Which of 13 crystals of space group Amm2 reaches a Debye temperature of 405.54 K, within 20.00 K? We compute candidates one by one using PET-OMat-S in UPET. For each candidate, the mean nearest-neighbour distance is already known from earlier calculations. The table collects these values.

```
candidate,mean nearest-neighbour distance (Å)
VWB2,2.06
Fe2CoNi2Pd3,2.59
TiTaNb2Rh4,2.67
Cd4TeSe2S,2.65
Zr2Ru3MoSi3,2.54
Ni2BC,1.81
Hf2Co4Si3Ge,2.36
Ga3InSbAs3,2.57
CdHg3TeSeS2,2.65
TaWMo2P4,2.47
MnFeCoNi9,2.48
MnWB2,2.04
Fe2Ni4PdPt,2.51
```

Among crystals of space group Amm2, a larger mean nearest-neighbour distance mostly goes with a lower Debye temperature, according to earlier results. The search uses this to pick candidates.

TaWMo2P4 goes first, with a Debye temperature of 505.45 K.

That is too high, so we move to a crystal with a larger mean nearest-neighbour distance: CdHg3TeSeS2, at 2.65 Å. It gives 151.40 K.

Linear estimate: a mean nearest-neighbour distance of about 2.52 Å. Nearest remaining candidate: Fe2Ni4PdPt (2.51 Å). Result: 395.11 K.

That settles it. This crystal is the one sought, found after three runs.